This search goes through 10 crystals that contain tin to find an elastic constant C11 of 57.01 GPa, within 2.00 GPa. One candidate is calculated at a time, using PET-OMAD-S in UPET.

The mean nearest-neighbour distance of each candidate is known from earlier calculations:

\begin{tabular}{lrr}
\hline
candidate & structure & mean nearest-neighbour distance (Å) \\
\hline
GeSnTe2 & P4/mmm & 3.047 \\
Zr3Sn3N8 & P-6 & 2.040 \\
Si2Ge2Sn & R3m & 2.451 \\
YGaSn & P-62m & 2.791 \\
Cu3AuSn4 & P-6m2 & 2.605 \\
Si7Ge8Sn & P-4m2 & 2.416 \\
Hf3Sn3N8 & R-3m & 2.114 \\
SiGe3Sn2 & P3m1 & 2.537 \\
Y3Mg2Sn & P-3m1 & 3.154 \\
SrMg2InSn & I4mm & 2.994 \\
\hline
\end{tabular}

Among crystals that contain tin, a larger mean nearest-neighbour distance mostly goes with a lower elastic constant C11, according to earlier results. The search uses this as a guide.

The first candidate is Cu3AuSn4. Its elastic constant C11 comes out as 117.69 GPa.

The result is above the target. A crystal with a larger mean nearest-neighbour distance is next, SrMg2InSn at 2.994 Å, and it gives 56.17 GPa.

The result meets the target value 57.01 GPa. This crystal is the one sought, found after two runs.